## MgO (rock salt): finding the pressure that gives the wanted lattice parameter a

At which pressure does the lattice parameter a of MgO (rock salt) come to 4.1000 Å, within 0.0070 Å? We run PBE calculations in Quantum ESPRESSO 7.5 to find out. We restrict the search to 0, 5, 10 and 20 GPa, since the setup allows runs at these settings only.

At 0 GPa, the first calculation yields 4.2498 Å.

The last run leaves the value too high. It is known that pressure usually shortens the lattice parameters. Accordingly, the next run takes 10 GPa, giving 4.1670 Å.

By a linear estimate, the target lies at about 18.1 GPa. The run at 20 GPa, the nearest available setting, gives 4.1008 Å.

With 4.1008 Å at 20 GPa, we reach the target after three runs.

All runs so far appear in the following table in the order in which they were made.

| pressure (GPa) | a (Å) |
|---|---|
| 0 | 4.2498 |
| 10 | 4.1670 |
| 20 | 4.1008 |